The question is at which share of Ba replaced by Pb the lattice parameter a of BaSe (rock salt) reaches 6.2975 Å, within 0.0200 Å. I answer it with PET-OMAD-S calculations in UPET 0.3.1. The set of settings I can compute is fixed to 0, 25, 50, 75 and 100 %, and no other setting can be checked.

I start at 75 %. The result is 6.2348 Å.

The value is below the target, and one run does not show the direction. A second run at 50 % gives 6.3534 Å.

Result of the search: no setting qualifies. The target of 6.2975 Å sits between the values from 50 % and 75 %, two neighbouring settings, and both miss the tolerance. The best I have is 50 %, at 6.3534 Å. A straight line through both results crosses 6.2975 Å at about 62 %.